The search looks among 11 crystals with the rock-salt structure for one with a band gap of 4.7 eV, within 0.2 eV. Candidates are calculated one by one with revPBE in FLEUR. Structures used here come from an earlier relaxation with PBEsol. For each candidate, the mean atomic mass is known in advance:

| candidate | mean atomic mass (u) |
|---|---|
| PbSe | 143.09 |
| NaCl | 29.22 |
| SrO | 51.81 |
| YP | 59.94 |
| SrSe | 83.30 |
| LiF | 12.97 |
| TiN | 30.94 |
| MgSe | 51.64 |
| LuS | 103.52 |
| MgO | 20.15 |
| ZnO | 40.69 |

Earlier data on crystals with the rock-salt structure show that the band gap is mostly smaller where the mean atomic mass is higher. This holds for crystals with the rock-salt structure and directs the search. A first calculation for SrO yields 3.4 eV. Since the value is below the target, TiN is chosen for its lower mean atomic mass of 30.94 u. Its result is 0.0 eV. With TiN, the result moves the wrong way despite the rule of thumb, so the mean atomic mass does not explain everything. The search proceeds. With the value too low, the next candidate is LiF, with a lower mean atomic mass (12.97 u). It yields 9.4 eV. By a straight line through the two latest results, the target lies near a mean atomic mass of 21.95 u. The nearest remaining candidate is MgO, with 20.15 u, which gives 4.8 eV. This is the crystal sought. The search took four runs.